Search for the share of La replaced by Y that gives LaS (rock salt) a target bulk modulus

At which share of La replaced by Y does the bulk modulus of LaS (rock salt) come to 90.23 GPa, within 0.70 GPa? Calculations with PBEsol, run in VASP, are used to answer this. Only the settings 0, 25, 50, 75 and 100 % can be used for runs.

The search begins at 75 %, which gives 99.45 GPa. This lies above the target. For a second point, the run at 25 % gives 92.82 GPa. The last two runs, joined by a straight line, point to about 5 %. At 0 %, the nearest available, 90.57 GPa is obtained. This result lies within the tolerance, so no further runs are needed. Total: three runs.